This entry searches 11 crystals of space group P2/m for a Young's modulus of 71.4 GPa within 1.0 GPa. Each candidate is calculated in turn with rev-vdW-DF2 in CP2K. For each candidate, the mean nearest-neighbour distance is known from earlier calculations:

```
candidate  mean nearest-neighbour distance (Å)
HfPtS4                                   2.454
TiPtSe2S2                                2.471
PtWTe4                                   2.744
HfNbS4                                   2.504
PtSnSe2S2                                2.500
TaSnSe4                                  2.639
HfPtSe2S2                                2.501
Mg2AlIn                                  3.055
PtMoS4                                   2.419
PtSnS4                                   2.451
WSnS4                                    2.453
```

The candidates are crystals of space group P2/m. Earlier results for crystals of space group P2/m indicate that a larger mean nearest-neighbour distance mostly comes with a lower Young's modulus, and this guides which candidate is tried. A first calculation for HfPtS4 yields 60.7 GPa. The next candidate, PtSnS4, has a smaller mean nearest-neighbour distance of 2.451 Å and gives 70.9 GPa. This crystal is the one sought, and the search ends after two runs.